We search for the strain along [010] under uniaxial stress that brings the volume per atom of MgZn3O4 (Amm2) to 11.708 Å³ within 0.007 Å³, using r2SCAN+D3(BJ) in VASP 6.6.1. Runs are available at -3.6, -2.4, -1.2 and 0 % and at no other setting.

At 0 %, the first calculation yields 11.723 Å³. It is known that stretching a crystal usually gives it more volume. As the present result is too high, the search continues with −2.4 % and finds 11.641 Å³. The runs at −2.4 % and 0 % enclose the target. We choose −1.2 % in between and obtain 11.688 Å³. The search ends without a suitable setting. The target of 11.708 Å³ lies between the results for −1.2 % and 0 %, which are neighbours, but neither falls within the tolerance. The closest is 0 %, with 11.723 Å³, and a straight line between the two results reaches the target at about −0.5 %.